Data on Ta2Al3C4 (P6_3/mmc): pressure and the resulting change in volume per atom

The aim is to find the pressure at which the change in volume per atom of Ta2Al3C4 (P6_3/mmc) reaches -4.378 %, to within 0.200 %. The change in volume per atom is calculated with PET-OMat-S in UPET. Calculations are available only at the following settings: 2.5, 5, 7.5 and 10 GPa.

The first run, at 5 GPa, gives -2.405 %. That exceeds the target, but one point alone does not indicate which way to go. A second run at 2.5 GPa gives -1.248 %. A linear estimate based on the last two runs gives about 9.3 GPa. Taking the nearest available setting, 10 GPa, the result is -4.447 %. The result agrees with the target of -4.378 % within the tolerance, so the search stops here.